# Tuning the density of RhRu (R-3m) through the biaxial strain in the (11-20) plane

The density of RhRu (R-3m) should come to 12.543 g/cm³, within 0.020 g/cm³. Runs with PBE in Quantum ESPRESSO 7.5 search for the biaxial strain in the (11-20) plane that gives it. The only available settings are -2.25, -1.5, -0.75 and 0 %.

At 0 %, the first run gives 12.163 g/cm³. The value so far is too low. Since stretching a crystal usually lowers its density, the next run uses -1.5 %, which gives 12.426 g/cm³. Drawing a straight line through the last two results puts the target near -2.17 %. The closest available setting is -2.25 %, which gives 12.553 g/cm³. This meets the target of 12.543 g/cm³ within tolerance, and no further runs are needed.